## Control of the mean nearest-neighbour distance of Al2CoNi (Cmmm) by biaxial strain in the (001) plane

We searched for the biaxial strain in the (001) plane at which the mean nearest-neighbour distance of Al2CoNi (Cmmm) equals 2.487 Å to within 0.001 Å. All runs used PET-OMat-S as implemented in UPET. The calculations are limited to -0.5, 0, +0.5 and +1 %.

A first calculation at 0 % yielded 2.481 Å. So far the result is too low. It is known that stretching a crystal usually moves its atoms apart. The search therefore moves to +1 %. There the value is 2.487 Å. This meets the tolerance. In total, the search required two runs.